This section describes a search for the pressure that brings the mean nearest-neighbour distance of BaSe (rock salt) to 3.257 Å, with a tolerance of 0.002 Å. All runs use PBE+D3(BJ) in Quantum ESPRESSO 7.5. Only the settings 0, 0.5, 1 and 1.5 GPa are available for runs.

A first calculation at 0 GPa yields 3.296 Å. Because pressure usually brings the atoms closer together and the current value is too high, 0.5 GPa is chosen for the next run. It yields 3.282 Å. The last two runs are joined by a straight line, which meets the target at roughly 1.39 GPa. A run at 1.5 GPa, the nearest available setting, yields 3.257 Å. The target is thereby met within the tolerance, so no further runs are made.

The runs are summarized in the following table in chronological order.

| pressure (GPa) | mean nearest-neighbour distance (Å) |
|---|---|
| 0 | 3.296 |
| 0.5 | 3.282 |
| 1.5 | 3.257 |